# Finding a wanted ionisation energy among films with (001) faces

Which of 14 films with (001) faces has an ionisation energy of 7.54 eV, to within 0.10 eV? We calculate the ionisation energy one candidate at a time with r2SCAN in VASP. The crystal structures were relaxed beforehand with PBEsol.

For each candidate the band gap is already known from earlier calculations:

```
candidate       crystal structure                     film  band gap (eV)
ZrGeSO3(001)                    –   10 Å, S at the surface            1.5
Na3Li2Cl5(001)                  –  14 Å, Li at the surface            5.8
BaH2(001)                    Pnma                    3.9 Å            2.9
MgO(001)                rock salt                   16.8 Å            4.3
Sc2GaN3(001)               I4/mmm                   13.2 Å            0.7
AlN(001)                rock salt                    6.1 Å            3.7
Li2CO3(001)                  C2/c                   11.2 Å            5.8
PbTe(001)               rock salt                   12.9 Å            1.3
Hf2Sn3O10(001)                  –   8 Å, Hf at the surface            2.3
Hf2SeO3(001)                    –  10 Å, Se at the surface            2.6
KCl(001)                rock salt                    9.4 Å            5.8
Si(001)                   diamond          9.5 Å, H-capped            1.5
Si3Ge2(001)                  C2/m         10.6 Å, H-capped            1.5
RbFeS2(001)                  C2/c                    9.5 Å            0.2
```

In earlier results for films with (001) faces, a larger band gap usually came with a higher ionisation energy. The search makes use of this.

First we calculate RbFeS2(001) and obtain 4.78 eV. That falls short. A crystal with a larger band gap is next, namely Na3Li2Cl5(001) at 5.8 eV, giving 7.51 eV. The search ends here, since this crystal is the one sought.